### Screening crystals of three elements by band gap

This search looks for a crystal among 9 crystals of three elements whose band gap comes to 0.75 eV, to within 0.10 eV. Each is calculated in turn with PBE+D3(BJ) in VASP 6.6.1. The crystal structures used here had been relaxed with PBE. Candidates with their known mean atomic mass:

```
candidate	structure	mean atomic mass (u)
SnSO5	Pnma	32.97
SbPO5	Cc	33.25
Al3PN2	Cmc2_1	23.32
AlSbO4	P3_221	35.46
CsAuBr3	I4/mmm	113.92
SnSeS	Imma	76.58
GeSnO4	P-42_1m	42.56
Na2ClF	P4/mmm	25.11
Ga3Sb2As	Imm2	87.94
```

Earlier results for crystals of three elements show that a higher mean atomic mass mostly comes with a smaller band gap. This guides the choice of candidate. The first crystal calculated is Al3PN2, with a band gap of 2.55 eV. Result too high. Next candidate GeSnO4, mean atomic mass 42.56 u, higher than before. Result 0.73 eV. Match found after two runs: this is the crystal that was sought.